The goal is to find, among 11 crystals that contain scandium, a crystal whose band gap is 2.468 eV to within 0.100 eV. The band gap was computed with PBEsol in SIESTA, candidate by candidate.

From earlier calculations we already know the mean nearest-neighbour distance of every candidate:

| candidate | mean nearest-neighbour distance (Å) |
|---|---|
| ScTaSn2O6 (P4/mmm) | 2.1289 |
| Sc2AlInN4 (C2/m) | 2.1657 |
| ScAlSeS2 (P2/m) | 2.4468 |
| ScGaO3 (R3m) | 2.0301 |
| ScZnGaO4 (R3m) | 1.9707 |
| ScCdAg2 (Heusler) | 2.8748 |
| Sc2InCuO4 (P-6m2) | 2.0207 |
| ScGaIn2N4 (I-4m2) | 2.1787 |
| ScGa3C (Pm-3m) | 2.3463 |
| Sc3InO6 (Cm) | 2.0437 |
| Sc2O3 (R-3c) | 2.0563 |

What helps here is that, in earlier results for crystals that contain scandium, a larger mean nearest-neighbour distance has mostly come with a smaller band gap. So the mean nearest-neighbour distance can guide which one to check. ScGaIn2N4 comes first, at 0.000 eV. Too low. Moving to a smaller mean nearest-neighbour distance, the next candidate is Sc2InCuO4 (2.0207 Å), which gives 0.000 eV. Too low means going to a smaller mean nearest-neighbour distance. For ScZnGaO4 (mean nearest-neighbour distance 1.9707 Å) the result is 2.448 eV. This one meets the target of 2.468 eV, so the search ends here after three runs.